For ZnTe (zinc blende), which pressure brings the bulk modulus to 58.2 GPa, give or take 0.4 GPa? We find out by running PBEsol in Quantum ESPRESSO. In this set of calculations, runs are possible at 0, 0.5, 1, 1.5 and 2 GPa and nowhere in between.

The first run, at 0 GPa, gives 52.0 GPa.

We started at the edge of the range and landed too low. From here the search can only go one way, so we try 1 GPa. This gives 56.6 GPa.

A straight line through the last two runs reaches the target at about 1.35 GPa. The nearest available setting is 1.5 GPa, and it gives 58.5 GPa.

That meets the target, so we stop after three runs.